Find, among 11 crystals of the CdI2 type, one with a formation energy of 0.180 eV/atom within 0.040 eV/atom. Each candidate is calculated in turn with PET-MAD-S 1.6 in UPET. Below, mean nearest-neighbour distance for each candidate, taken from earlier calculations.

```
candidate  mean nearest-neighbour distance (Å)
TiW2                                     2.724
Al2Pb                                    2.914
Na2F                                     2.370
PtBi2                                    2.780
Al2Ga                                    2.816
Al2Sn                                    2.876
Ta2C                                     2.193
Cu2Rh                                    2.551
CaSi2                                    2.603
TaW2                                     2.768
Cu2Ir                                    2.553
```

For crystals of the CdI2 type, earlier results show that those with a larger mean nearest-neighbour distance mostly have a higher formation energy, so the choice follows mean nearest-neighbour distance. Candidate 1 is TaW2, which gives -0.071 eV/atom. Since the value is too low, Al2Ga follows, its mean nearest-neighbour distance being larger at 2.816 Å. It yields 0.053 eV/atom. A linear estimate places the target at about 2.865 Å in mean nearest-neighbour distance. Of the remaining crystals, Al2Sn (2.876 Å) is nearest. Result: 0.249 eV/atom. The results so far and the rule guiding the search place the mean nearest-neighbour distance of the wanted crystal between 2.816 Å and 2.876 Å. No untried candidate lies in this range, so the search ends without a match. The closest result was that of Al2Sn, at 0.249 eV/atom.